To find at which thickness of a film with (010) faces the minimum direct gap of PbO2 (Pbcn) comes to 1.414 eV, within 0.020 eV, we ran calculations with HSE12s in VASP. Before these calculations, the structures were relaxed with r2SCAN. Calculations can be run only at the following settings: 5.9, 8.9, 11.9 and 14.8 Å.

We start at 14.8 Å, which gives 1.249 eV. The starting setting sat at the edge of what is available, and the value it produced is too low. That leaves only settings on one side. Running 8.9 Å next gives 1.503 eV. With the target between the results at 8.9 Å and 14.8 Å, the run at 11.9 Å comes next and gives 1.428 eV. This meets the tolerance, and no further runs are needed.